A search among crystals of three elements for a target effective hole mass

Which of 11 crystals of three elements has an effective hole mass of 0.506 mₑ, within a tolerance of 0.050 mₑ? To answer this, the effective hole mass of individual candidates is calculated in turn with PBE+D3(BJ) in the unnamed code.

Earlier calculations provide the band gap for every candidate. These values are collected below.

| candidate | band gap (eV) |
|---|---|
| ZnSnO2 (P4/nmm) | 1.3 |
| ZrSeS (P3m1) | 0.4 |
| WTeS (Cm) | 0.9 |
| GeSiC2 (P-6m2) | 1.3 |
| NbSbC2 (R3m) | 0.3 |
| CaAsTe3 (R-3) | 0.8 |
| CdPbI4 (P3m1) | 1.9 |
| GaInSe2 (P6_3mc) | 0.4 |
| Si2SeS3 (Cm) | 2.3 |
| CsRb5O6 (Imm2) | 1.8 |
| Sn5Se3S7 (P3m1) | 0.4 |

For crystals of three elements, previous results suggest that the band gap and the effective hole mass tend to rise together: those with a larger band gap mostly have a larger effective hole mass. This serves as a guide in the present search.

The calculation for WTeS, taken first, gives 1.083 mₑ. The result is above the target, which points to a crystal with a smaller band gap. For NbSbC2, with a band gap of 0.3 eV, the value obtained is 0.474 mₑ. With this result, the crystal sought has been found, the target of 0.506 mₑ having been met after two runs.